For HfTi3O8 (C2/m), the biaxial strain in the (100) plane giving a volume per atom of 10.769 Å³ within 0.020 Å³ is located with PBEsol calculations in VASP. The accessible settings are limited to -2, -1, 0, +1 and +2 %.

At 0 %, the first run yields 10.834 Å³. As stretching a crystal usually gives it more volume and the result so far is too high, the search moves to -1 %, giving 10.756 Å³. The target of 10.769 Å³ is thus met within tolerance, after two runs.